**Looking among crystals of space group P-3m1 for one with a given formation energy**

Here 9 crystals of space group P-3m1 are screened for a formation energy of -1.06 eV/atom, with a tolerance of 0.06 eV/atom, by calculating one candidate after the other with MACE-MPA-0 in MACE.

From earlier calculations, the volume per atom of each candidate is already known:

```
candidate   volume per atom (Å³)
YScTi2O6                   12.29
Ti3Al2Mo                   15.83
MgCu2SiS4                  19.66
SrAl2Ge2                   23.42
Ti4In2CO                   14.93
ScIn2Cu3O6                 13.94
VMnAs2                     15.85
LuY2N3                     14.38
LuInCu2O4                  14.63
```

In earlier results for crystals of space group P-3m1, those with a larger volume per atom have mostly had a higher formation energy as well, and this guides the choice here. The first candidate is LuInCu2O4, and its formation energy comes out at -1.94 eV/atom. The value falls short, so the next choice is VMnAs2, whose volume per atom of 15.85 Å³ is larger. Its result is -0.33 eV/atom. A linear estimate from the last two results points to a volume per atom of roughly 15.30 Å³. The nearest remaining crystal is Ti4In2CO (14.93 Å³), and its result is -1.04 eV/atom. This is the one we were after, which ends the search after three runs.